Using the unnamed code with HSE06, I determine at which strain along [010] under uniaxial stress the transverse strain of Al2B4Sb2As3P (Cm) is -0.24 %, to within 0.05 %. The set of settings I can compute is fixed to -3, -1.5, +1.5 and +3 %, and no other setting can be checked.

The first run, at -1.5 %, gives 0.25 %. The last run left the value too high. Given that a crystal that is stretched in one direction usually shrinks across it, the next setting should be +3 %. With it I get -0.52 %.

A straight line through the last two runs reaches the target at about +1.4 %. The nearest available setting is +1.5 %, which gives -0.26 %. With this the target is met, and I close the search after three runs.